**Which of the crystals that contain boron has the wanted formation energy**

Here 12 crystals that contain boron are searched for a formation energy of -0.368 eV/atom, within 0.040 eV/atom. r2SCAN+D4 runs in VASP take them one after another. The volume per atom of every candidate is known from earlier calculations and listed below.

```
candidate	volume per atom (Å³)
InB3N4 (P-43m)	8.0
GaBP2 (P-4m2)	15.5
GaBAs2 (P-4m2)	17.8
AgBO2 (I-42d)	9.2
GaBN2 (P-4m2)	8.4
B6As (R-3m)	9.2
B12AsP (R3m)	8.9
B6P (R-3m)	8.6
InB3Sb4 (P-43m)	21.9
GaBAsP (P3m1)	16.7
AlB2AsP2 (I-4m2)	14.9
GaBSb2 (P-4m2)	23.0
```

Earlier results for crystals that contain boron show that a larger volume per atom mostly goes with a higher formation energy. This guides the choice.

First up: GaBSb2. Result: 0.205 eV/atom. Above target, so GaBAsP is chosen for its smaller volume per atom of 16.7 Å³. It yields -0.054 eV/atom. The last result is above the target, so the search moves to a smaller volume per atom. AlB2AsP2, with 14.9 Å³, gives -0.265 eV/atom. Too high. A crystal with a smaller volume per atom comes next: B6As, at 9.2 Å³. It gives -0.213 eV/atom. Volume per atom pointed one way, but the result for B6As went the other. The rule of thumb has limits. To bring the value down, the next candidate has a smaller volume per atom: InB3N4 (8.0 Å³). It returns -0.355 eV/atom. That matches -0.368 eV/atom within the tolerance, so this is the crystal.